For Ba2NbFeO6 (Amm2), the biaxial strain in the (001) plane is varied until the volume per atom reaches 13.782 Å³ within 0.020 Å³. Each run is a PBE calculation in VASP. At present, the runs are limited to -1.5, -1, -0.5 and 0 %.

The search opens with a run at -1.5 %, which gives 13.545 Å³.
It is known that stretching a crystal usually gives it more volume. With the current value too low, the next setting is -1 %, and it gives 13.648 Å³.
Drawing a straight line through the last two results puts the target near -0.35 %. The closest setting on offer, -0.5 %, gives 13.769 Å³.
This is within the tolerance, so the search ends here.